## A search among crystals of space group P4mm for a given elastic constant C44: progress report

Which of the 12 crystals of space group P4mm reaches an elastic constant C44 of 76 GPa, within 3 GPa? We answer this by calculating candidates one at a time with MACE-MPA-0 in MACE.

Previous calculations supply the volume per atom of each candidate. They are summarised in the following table.

| candidate | volume per atom (Å³) |
|---|---|
| Fe2Co2Au3Pt | 14.809 |
| Hf3MoC2N2 | 11.728 |
| NbCr2WN2 | 11.048 |
| TiNbCN | 10.557 |
| CoCu2Mo | 12.728 |
| Zr2ZnPt | 18.736 |
| ZnCo3Au3Pd | 14.639 |
| ZnCo3Ni3Pd | 11.898 |
| TiFeNiRe | 13.071 |
| VSiGe | 13.672 |
| CoPdRu2Si8 | 14.723 |
| Zr2HfTiN4 | 11.547 |

Earlier results for crystals of space group P4mm show that those with a larger volume per atom mostly have a lower elastic constant C44. We use this to guide the choice of candidates. For the first candidate, ZnCo3Ni3Pd, the result is 117 GPa. Too high. We therefore moved to a larger volume per atom and took Fe2Co2Au3Pt, with 14.809 Å³. It yields 50 GPa. A straight line through the last two results puts the target at a volume per atom of about 13.679 Å³. Of the remaining candidates, VSiGe (13.672 Å³) comes nearest, and it gives 116 GPa. A linear estimate from the two most recent results gives a volume per atom of about 14.361 Å³. The nearest remaining crystal is ZnCo3Au3Pd, with 14.639 Å³, and it gives 77 GPa. This crystal is the one we were looking for, so the search stops here.